Picking one of the crystals that contain potassium by its band gap

Using HSE06 in VASP, we calculate the band gap of 11 crystals that contain potassium, one at a time, until we find one at 3.426 eV within 0.200 eV. Before these calculations, all structures were relaxed with PBEsol.

The mean atomic mass of the candidates is already available and is listed here.

```
candidate  structure  mean atomic mass (u)
KLaTi2O6        Pmm2                 36.97
K4NiPdAs4       C2/m                 62.12
CsKAg2O2        Immm                 69.96
KBe2BO3F2        R32                 17.10
KSr2AsCl2      P-6m2                 60.03
KSbO3          Fd-3m                 41.77
KVTeO           Pmm2                 58.41
KBr        rock salt                 59.50
K4TiSe4        P-43m                 57.79
KInBrCl         P4mm                 67.32
KAl2TlCl8       Cmmm                 48.42
```

When choosing among crystals that contain potassium, it helps that a higher mean atomic mass has mostly gone with a smaller band gap in earlier results for such crystals. We let this guide the search.

Starting with KBr, we find a band gap of 5.722 eV.

The result is above the target. We therefore move to a higher mean atomic mass and try CsKAg2O2 (69.96 u), which gives 2.926 eV.

A straight line through the last two results puts the target at a mean atomic mass of about 68.09 u. Of the candidates left, KInBrCl comes nearest (67.32 u), and it gives 3.331 eV.

So this crystal is the one we were searching for, and we can stop here.